At which strain along [001] under uniaxial stress does the volume per atom of SrTiO3 (cubic perovskite) reach 12.195 Å³, within 0.005 Å³? Calculations with LAK in VASP answer this. The calculations can be done at -1.5, -1, -0.5 and 0 % only.

The search begins at 0 %, with a result of 12.258 Å³. A value that is too high calls for a change of setting. Since stretching a crystal usually gives it more volume, the change went toward -1 %. This gave 12.194 Å³. This meets the target of 12.195 Å³ within the tolerance. The search ends after two runs.